Screening crystals that contain indium for a chosen maximum zone-centre phonon frequency without LO shift

Of 11 crystals that contain indium, one was sought with a maximum zone-centre phonon frequency without LO shift of 431.31 cm⁻¹, within 20.00 cm⁻¹. The maximum zone-centre phonon frequency without LO shift was calculated candidate by candidate, using SevenNet-l3i5 in SevenNet.

The table below records the volume per atom of the candidates, taken from earlier calculations.

```
candidate,structure,volume per atom (Å³)
AlGa3In2N6,Cm,12.9
In2SnTe,I-42d,38.6
InAgAu2,P-6m2,19.5
In2PN,R3m,20.5
In4AsP3,Amm2,27.2
LiInO,P4/mmm,13.5
Sc2AlInO6,R3,11.3
Sr3NbInO7,I4mm,15.2
AlIn2Cu3O6,P-3m1,12.8
ScIn3O6,Cm,13.4
InCuAg2,Pmm2,17.5
```

The next candidate was chosen using earlier results for crystals that contain indium, in which a larger volume per atom mostly came with a lower maximum zone-centre phonon frequency without LO shift.

The search began with In2SnTe. Result: 180.76 cm⁻¹. Too low, so a crystal with a smaller volume per atom was taken next: In2PN (volume per atom 20.5 Å³). It gave 422.56 cm⁻¹. Its result lay within the tolerance, so this was the crystal looked for. The search ended after two runs.